### Solution: picking one of the sheets that contain lead with a set in-plane Young's modulus

Using PET-OMat-S in UPET 0.3.1, candidates among 13 sheets that contain lead are calculated one by one until one has an in-plane Young's modulus within 2.0 N/m of 17.2 N/m. Given data: the mean nearest-neighbour distance of every candidate, taken from earlier calculations.

```
candidate  mean nearest-neighbour distance (Å)
SnPbAs2                                  2.689
PbBi2Te4                                 3.154
PbBr2                                    3.081
Pb2SeS                                   2.759
SnPbBr4                                  3.042
SiPbCS                                   2.043
SnPbI4                                   3.236
PbSb2Te4                                 3.107
SnPbCl4                                  2.902
GePbAs2                                  2.550
PbI2                                     3.276
SiPbAs2                                  2.482
PbCl2                                    2.943
```

To choose the next candidate, use the trend seen earlier for sheets that contain lead: those with a larger mean nearest-neighbour distance mostly have a lower in-plane Young's modulus.

1. The search begins with Pb2SeS, which gives 33.9 N/m.
2. To bring the value down, SnPbBr4 is taken next, since its mean nearest-neighbour distance is larger (3.042 Å). The result is 14.5 N/m.
3. A straight line through the last two results puts the target at a mean nearest-neighbour distance of about 3.003 Å. Of the crystals left, PbCl2 comes nearest (2.943 Å) and gives 15.9 N/m.

That matches the target of 17.2 N/m, and the search stops after three runs.